The task: find the biaxial strain in the (001) plane at which Li6AsClO5 (F-43m) has a minimum direct gap of 3.740 eV, give or take 0.005 eV. Each trial is a PBE calculation run in CP2K 2026.2. Before these calculations, the crystal structures had been relaxed with PBEsol. Keep in mind that results can be obtained for 0, +0.75, +1.5 and +2.25 % only, so those are the settings we can check.

The first run, at 0 %, gives 3.849 eV. We began at one end of the range and got a value above the target. The search can only continue in one direction now. Trying +1.5 % gives 3.779 eV.

Drawing a straight line through the last two points, we expect the target near +2.34 %. We run the closest setting, +2.25 %, and get 3.742 eV. We are within the tolerance now, and the search stops.